Which of the crystals of three elements has the maximum zone-centre phonon frequency without LO shift I was after

I wanted to find, among 11 crystals of three elements, one with a maximum zone-centre phonon frequency without LO shift of 291.63 cm⁻¹ give or take 20.00 cm⁻¹. Each candidate was calculated in turn with MACE-MPA-0 in MACE 0.3.16. I started from the mean atomic mass, which is known for all candidates:

| candidate | mean atomic mass (u) |
|---|---|
| CaSi2Ge2 (P-3m1) | 48 |
| Pd2SiGe (P2_1/m) | 78 |
| BaSrAl8 (Cmmm) | 44 |
| CaZn5O6 (P31m) | 39 |
| LiAgGe (P6_3/mmc) | 62 |
| AgPd2Sn (P4/mmm) | 110 |
| CaPd4O8 (R-3m) | 46 |
| BaZrTe3 (P6_3/mmc) | 122 |
| TaMoN2 (Pmm2) | 76 |
| TiTaC2 (P4/mmm) | 63 |
| TaNbSi (P3m1) | 101 |

Among crystals of three elements, a higher mean atomic mass has mostly gone with a lower maximum zone-centre phonon frequency without LO shift in earlier results. I relied on that when picking candidates.

1. I started with CaZn5O6, which gives 522.60 cm⁻¹.
2. This is too high, so a crystal with a higher mean atomic mass is next: Pd2SiGe, with 78 u. It gives 300.41 cm⁻¹.

That matches 291.63 cm⁻¹, so this is the crystal I was after, found in two runs.